Runs with HSE06 in VASP 6.6.1 are made on 12 crystals of three elements, one candidate at a time, to find one with a longitudinal speed of sound of 5.67 km/s to within 0.20 km/s. Each candidate's mean atomic mass is already on hand and is given in the table below.

| candidate | structure | mean atomic mass (u) |
|---|---|---|
| ZrSiO4 | I4_1/amd | 31 |
| Mg4Se3S | P-43m | 46 |
| ZrSiS4 | I4_1/amd | 41 |
| AlCuSe2 | I-42d | 62 |
| MgSnAs2 | I-42d | 73 |
| Ga2SiS | I-42d | 50 |
| HfIrSb | half-Heusler | 164 |
| ZrSiSe4 | I4_1/amd | 73 |
| MgSiP2 | I-42d | 29 |
| AlAgTe2 | I-42d | 98 |
| Rb2PtCl6 | Fm-3m | 64 |
| Mg4TeS3 | Cm | 40 |

The choice is steered by earlier results for crystals of three elements, in which mean atomic mass and longitudinal speed of sound mostly move in opposite directions, a higher mean atomic mass going with a lower longitudinal speed of sound.

First up is Rb2PtCl6, which gives 2.35 km/s. That is too low, so a crystal with a lower mean atomic mass is next: MgSiP2, whose mean atomic mass is 29 u. It gives 7.57 km/s. The last two results, joined by a straight line, point to a mean atomic mass of about 42 u. Running ZrSiS4 (41 u), the nearest remaining, gives 6.72 km/s. That is too high, so a crystal with a higher mean atomic mass is next: Ga2SiS, whose mean atomic mass is 50 u. It gives 5.74 km/s. That is the one. Four runs in all.